The question was which of 9 crystals of space group R-3m that contain boron had a Fermi velocity of 6.3 ×10⁵ m/s, within 0.2 ×10⁵ m/s. We calculated the Fermi velocity one candidate at a time, with PBEsol in VASP. The table below lists the known mean atomic mass of each candidate.

```
candidate	mean atomic mass (u)
B2PN	16.65
HfNbB2	73.25
Ta2BP	100.92
TaSiB2	57.66
TaNbB2	73.87
TaWB2	96.60
GaBAs2	57.59
TiTaB2	62.61
Hf2BO	95.95
```

For crystals of space group R-3m that contain boron, earlier data linked mean atomic mass and Fermi velocity. A higher mean atomic mass mostly came with a lower Fermi velocity. That guided which candidate we tried.

1. The search began with B2PN, which gave 10.1 ×10⁵ m/s.
2. Too high. The next candidate needed a higher mean atomic mass. TiTaB2 had 62.61 u and gave 6.7 ×10⁵ m/s.
3. From the last two results, a straight line pointed to a mean atomic mass near 68.02 u. We took HfNbB2, whose mean atomic mass was 73.25 u. It gave 6.4 ×10⁵ m/s.

That was within the tolerance, so this crystal was the one sought. No more crystals were tried.